For ScAl2InO6 (P2_1/c), the minimum direct gap depends on the biaxial strain in the (001) plane. The aim is to find the setting that gives 3.329 eV within a tolerance of 0.010 eV, and HSE06 calculations in the unnamed plane-wave code are used for this. Prior to these calculations, each crystal structure was relaxed with PBE. The settings at which a calculation may be performed are restricted to -1, -0.5, 0, +0.5 and +1 %.

The search is begun at 0 %, where 3.474 eV is found. This is too high, and from a single run the direction of the next step cannot be known. A second run is therefore made at +0.5 %, giving 3.401 eV. From a linear estimate based on the last two results, the target should be reached near +0.99 %. The run is therefore made at +1 %, the closest setting available, and 3.327 eV is obtained. This value is accepted, as it lies within the tolerance of the target.